Finding the biaxial strain in the (0001) plane that gives Se (P3_221) a target density

For Se (P3_221), find the biaxial strain in the (0001) plane that gives a density of 4.924 g/cm³, to within 0.008 g/cm³. You compute each setting with r2SCAN+D3(BJ) in GPAW. You can run the calculation only at -1, -0.5, 0, +0.5 and +1 %.

You start at -1 % and obtain 5.006 g/cm³. The current value is too high. From physics we know that stretching a crystal usually lowers its density, so -0.5 % is the sensible next choice. It yields 4.968 g/cm³. A straight line through the two latest points meets the target at roughly +0.08 %. At 0 %, the nearest setting, the result is 4.927 g/cm³. This lies within the tolerance, so the search stops.